Zn12WMo (R-3m): finding the biaxial strain in the (0001) plane that gives a chosen density

The task is to find the biaxial strain in the (0001) plane that gives Zn12WMo (R-3m) a density of 7.92 g/cm³, to within 0.03 g/cm³. The density is calculated with PBE in GPAW. Runs are possible at -4.5, -3, -1.5 and 0 % and at no other setting.

At 0 %, the calculation yields 7.76 g/cm³. At this stage the value is too low. Because stretching a crystal usually lowers its density, the search moves to -1.5 %. The result is 7.93 g/cm³. With this result the target is met within the tolerance. In total the search took two runs. The exact target of 7.92 g/cm³ would lie at roughly -1.41 %, by interpolation between the runs.